Which biaxial strain in the (110) plane gives AlP (zinc blende) a mean nearest-neighbour distance of 2.356 Å, to within 0.002 Å? We find out by calculating with PET-OMAD-S in UPET. Here the calculations cover -1.6, -0.8, 0, +0.8 and +1.6 % and no other settings.

Running first at 0 %, we get 2.369 Å.

Right now we are too high. Here the physics helps: stretching a crystal usually moves its atoms apart. That points us to -1.6 %, which gives 2.345 Å.

The linear estimate from the last two runs puts the target at about -0.87 %. So we go to -0.8 %, the nearest setting we have, which gives 2.357 Å.

We now hit 2.356 Å within the tolerance, which finishes the search after three runs.